Which biaxial strain in the (001) plane brings the density of Li4AlGa3O8 (P1) to 3.936 g/cm³, within 0.010 g/cm³? Calculations with PET-OMAD-S+D3(BJ), carried out in UPET 0.3.1, settle this. Only the settings -2.4, -1.2, 0, +1.2 and +2.4 % can be computed.

A first calculation at +2.4 % gives 3.833 g/cm³. The value so far is too low. It is known that stretching a crystal usually lowers its density. The next setting is therefore +1.2 %, on the side this points to. It gives 3.890 g/cm³. A straight line through the last two runs reaches the target at about +0.2 %. The nearest available setting is 0 %, and it gives 3.943 g/cm³. The tolerance is satisfied. The search therefore ends.

The complete sequence of runs is given in the table that follows. Each row corresponds to one run, in chronological order.

```
strain (%)  density (g/cm³)
2.4                   3.833
1.2                   3.890
0                     3.943
```